Using LDA in VASP 6.6.1, we look for a crystal with a formation energy of -0.23 eV/atom, within 0.03 eV/atom, among 14 crystals of space group Pm. The candidates are calculated one by one. The table below lists the mean atomic mass of each candidate, which is already known.

| candidate | mean atomic mass (u) |
|---|---|
| In7BAs2P6 | 72 |
| KTlH4N2 | 34 |
| Hf2NiPtSi4 | 90 |
| ZrTiSiGe | 60 |
| Ta2VSbO10 | 50 |
| Zr3TaSi4 | 71 |
| AlGaIn2SbAs3 | 84 |
| VNi3Si3Ge | 48 |
| AlGaSbP | 62 |
| NbMo3C2N2 | 54 |
| Si5PbN8 | 33 |
| Hf5Nb3 | 146 |
| AlGaSbAs | 73 |
| YAlGa2As4 | 69 |

To choose the next candidate, we use a trend seen in earlier results for crystals of space group Pm: those with a higher mean atomic mass mostly have a higher formation energy.

For Si5PbN8, our first candidate, the calculation gives -0.95 eV/atom.

That is too low, so the next candidate should have a higher mean atomic mass: AlGaSbP, with 62 u. It gives -0.27 eV/atom.

The value is too low, so we choose YAlGa2As4, which has a higher mean atomic mass of 69 u. The calculation gives -0.41 eV/atom.

The result for YAlGa2As4 moved away from the target, against the rule of thumb. So the mean atomic mass is not all that counts. We continue the search. We need a higher result, which points to a higher mean atomic mass. AlGaSbAs, with 73 u, gives -0.22 eV/atom.

That meets the target of -0.23 eV/atom within the tolerance, so this is the crystal we wanted.